I looked for the pressure at which HfPbSO2 (P4/mmm) has a volume per atom of 17.21 Å³, within 0.08 Å³. The runs used r2SCAN in the unnamed code. Keep in mind that the settings are limited to 0, 3, 6 and 12 GPa.

The first run, at 0 GPa, gave 17.44 Å³.

So far the value is too high. Since pressure lowers the volume per atom, the next setting should be 3 GPa. It gives 17.03 Å³.

Neither 0 GPa nor 3 GPa is within the tolerance, though 17.21 Å³ lies between their results. They are neighbours, so nothing is left to try. The nearer one is 3 GPa, at 17.03 Å³. A linear estimate gives about 1.7 GPa.